Searching crystals that contain antimony for a wanted volume per atom

From 12 crystals that contain antimony, find one with a volume per atom of 19.29 Å³, to within 0.50 Å³. Candidates are calculated singly with PBEsol in GPAW 26.7.0.

Each candidate's mean atomic mass is listed here:

| candidate | structure | mean atomic mass (u) |
|---|---|---|
| Ge2Sb2Te5 | Cm | 114.1 |
| Ca3SbN | Pm-3m | 51.2 |
| KSbO3 | R-3 | 41.8 |
| BaCdSbF | P4/nmm | 97.6 |
| ZnSbAsO | P4/nmm | 69.5 |
| Al3GaSb4 | Amm2 | 79.7 |
| BaPtSb | P-6m2 | 151.4 |
| Ga2BSb2As | Imm2 | 78.1 |
| AlSbO4 | I-4 | 35.5 |
| InBSb2 | P3m1 | 92.3 |
| La5Sb3 | P6_3/mcm | 132.5 |
| Ca2HgSb | Heusler | 100.6 |

Earlier results for crystals that contain antimony show that those with a higher mean atomic mass mostly have a larger volume per atom. This guides the choice of the next candidate. Starting with InBSb2, the result is 25.06 Å³. That is too high, so a crystal with a lower mean atomic mass comes next: Ca3SbN, with a mean atomic mass of 51.2 u. It gives 22.28 Å³. Since the value is too high, the search moves to a lower mean atomic mass. The choice is AlSbO4 (35.5 u), which gives 19.09 Å³. This is the crystal that was looked for, so the search ends here.